The aim is to find which of 9 crystals of space group P-4m2 has a band gap of 1.290 eV, within 0.050 eV. The band gap is calculated for one candidate at a time with AM05 in VASP. The crystal structures were relaxed beforehand with r2SCAN, a different method from the one used for these values.

The following table gives the known mean atomic mass of every candidate.

```
candidate	mean atomic mass (u)
Al3CuP2Se2	45.55
ZnCdSe2	83.93
Ga3AsP2	57.67
Li4Ag2BiSb	71.78
ZnCdTe2	108.25
Ga2BiSb	117.55
In3AsP2	80.22
Sc2Au2GeSn	112.53
Al3AsP2	36.30
```

Earlier results for crystals of space group P-4m2 show that a higher mean atomic mass mostly goes with a smaller band gap. This tendency guided the choice of candidates.

The first calculation, for ZnCdSe2, yields a band gap of 0.766 eV. This result is too low, so a crystal with a lower mean atomic mass is taken next: Ga3AsP2, with 57.67 u. It gives 1.301 eV. As the result lies within the tolerance, the search ended with this crystal.